Calculations with PBEsol in Quantum ESPRESSO 7.5 were used to locate the biaxial strain in the (0001) plane at which the phonon-limited hole mobility at 300 K normal to the strained plane of ZnBeS2 (P3m1) came to 31.7 cm²/(V s), within 0.4 cm²/(V s). Mobilities combine HSE06 bands (VASP) with GGA electron–phonon couplings (Quantum ESPRESSO). Only the settings -3, -1.5, 0, +1.5 and +3 % were available for the calculations.

The first run, at +1.5 %, gave 34.5 cm²/(V s). The first value was too high. To find the direction of change, a run at 0 % was added, yielding 36.6 cm²/(V s). A linear estimate from the last two runs placed the target near +3.5 %. The run at +3 %, the closest available setting, yielded 31.7 cm²/(V s). The result was accordingly accepted as matching the target of 31.7 cm²/(V s), and the search was stopped.